# Searching crystals that contain lead for a wanted longitudinal speed of sound

The question was which of these 8 crystals that contain lead has a longitudinal speed of sound of 3.781 km/s, give or take 0.050 km/s. I ran the candidates one by one with SevenNet-l3i5 in SevenNet 0.13.0.

These are the volumes per atom from earlier calculations, one per candidate.

| candidate | volume per atom (Å³) |
|---|---|
| PbGeO3 (R3c) | 11.83 |
| Cr2CoPb (Heusler) | 15.26 |
| In2Pb2O5 (Ima2) | 16.83 |
| HgPbO3 (R32) | 15.28 |
| MgCdPb2Sb4 (I-4) | 38.55 |
| TiPbTeO2 (P4mm) | 20.07 |
| Nb3SnPb2O9 (P4/mmm) | 13.89 |
| Lu2Pb2O7 (C2/m) | 16.99 |

Earlier results help here. For crystals that contain lead, those with a larger volume per atom mostly show a lower longitudinal speed of sound. So the volume per atom guides the search.

Nb3SnPb2O9 came first, with a result of 5.652 km/s.

Too high. Next was MgCdPb2Sb4, with a larger volume per atom of 38.55 Å³. The result was 2.630 km/s.

That is too low, so I picked a crystal with a smaller volume per atom: TiPbTeO2, at 20.07 Å³. It gave 3.749 km/s.

This one fits, so I stopped here.